**Target surface energy in films that contain strontium**

Goal: a surface energy of 0.93 J/m², within 0.03 J/m², among 11 films that contain strontium. Method PET-OMAD-S, program UPET, one crystal per run. Known values of mean nearest-neighbour distance from previous calculations, per candidate:

| candidate | crystal structure | film | mean nearest-neighbour distance (Å) |
|---|---|---|---|
| SrTe(110) | rock salt | 11.7 Å | 3.237 |
| SrZnCdAs2(11-20) | P3m1 | 8.6 Å | 2.646 |
| SrAl2Ga2(010) | Imm2 | 4.5 Å | 2.729 |
| Sr2ZnWO6(010) | P2_1/c | 8.5 Å | 1.974 |
| SrAu2As2(100) | P4/nmm | 9.0 Å | 2.692 |
| SrAl2Si2(11-20) | P-3m1 | 12.5 Å | 2.610 |
| Sr2ZrTiO6(100) | I4/m | 8.4 Å | 2.040 |
| CsSrBr3(100) | Pnma | 16.8 Å | 3.077 |
| BaSrCa8(110) | P4/m | 18.6 Å | 3.839 |
| SrSi(001) | Cmcm | 8.1 Å | 2.785 |
| SrIn3(0001) | P6_3/mmc | 7.5 Å | 3.203 |

Earlier results for films that contain strontium show that a larger mean nearest-neighbour distance mostly goes with a lower surface energy. This guides the choice of candidates here. The first candidate, SrAu2As2(100), gives 0.57 J/m². To bring the result up, Sr2ZnWO6(010) is calculated next, with a smaller mean nearest-neighbour distance of 1.974 Å. It gives 1.12 J/m². Estimate by straight line: mean nearest-neighbour distance ≈ 2.222 Å. Next Sr2ZrTiO6(100) (2.040 Å): 1.12 J/m². Above target. The next candidate, SrAl2Si2(11-20), has a larger mean nearest-neighbour distance of 2.610 Å and returns 0.91 J/m². This crystal fits. No further candidates checked.